The share of Ag replaced by K that gives AgCl (rock salt) a chosen mean nearest-neighbour distance

This entry finds the share of Ag replaced by K at which the mean nearest-neighbour distance of AgCl (rock salt) reaches 2.9524 Å, within 0.0200 Å. Calculations with PBE+D4 in CP2K 2026.2 supply each value. Runs are possible at 0, 25, 50, 75 and 100 % only.

A first run at 25 % returns 2.8574 Å. This is below the target. One run does not show which way to move, so a second run follows at 75 %. It gives 3.0587 Å. The last two runs, joined by a straight line, point to about 49 %. The search takes 50 %, the nearest available, and obtains 2.9436 Å. This lies within the tolerance, so the search stops here.